We ask at which pressure the quasiparticle mass enhancement of TaRuPb2O6 (P4/mmm) reaches 1.747, within 0.006, and answer with PBEsol+DMFT calculations in w2dynamics. The calculations start from crystal structures that r2SCAN has already relaxed. DMFT describes the paramagnet at 600 K. Here the calculation accepts only a few settings, namely 0, 5, 10 and 15 GPa.

At 15 GPa, our first run yields 1.699. Our first choice is the setting at one end of the range, and the result is too low. Only one side is left to search. We continue with 10 GPa, which gives 1.712. If we draw a straight line through the last two results, it hits the target near −3.5 GPa. At 0 GPa, the nearest setting, we obtain 1.818. A straight line through the last two runs reaches the target at about 6.7 GPa. The nearest available setting is 5 GPa, which gives 1.746. This result meets the target within the tolerance, and the search ends.